The question is which of 12 crystals of two elements has a density of 4.032 g/cm³, within 0.200 g/cm³. Candidates were calculated one after another with PBE+D3 using ABINIT.

Known values of mean atomic mass for the candidates are given in the table.

```
candidate  structure  mean atomic mass (u)
MgB2          P6/mmm                    15
MoS2           P-3m1                    53
PdTe       NiAs type                   117
TiSi2           Cmcm                    35
ZrB2          P6/mmm                    38
TiSi            Cmmm                    38
ZrN        rock salt                    53
PdTe2      CdI2 type                   121
AlRu       CsCl type                    64
NbRh          P4/mmm                    98
SnSe2      CdI2 type                    92
LaN           P4/nmm                    76
```

In the search, use was made of the tendency, seen in earlier results for crystals of two elements, of a higher mean atomic mass to go mostly with a higher density. The calculation for AlRu, taken first, gave 8.091 g/cm³. As the value exceeded the target, TiSi2, whose mean atomic mass is lower at 35 u, was calculated next and gave 4.164 g/cm³. With this, the sought crystal was found after two runs in total.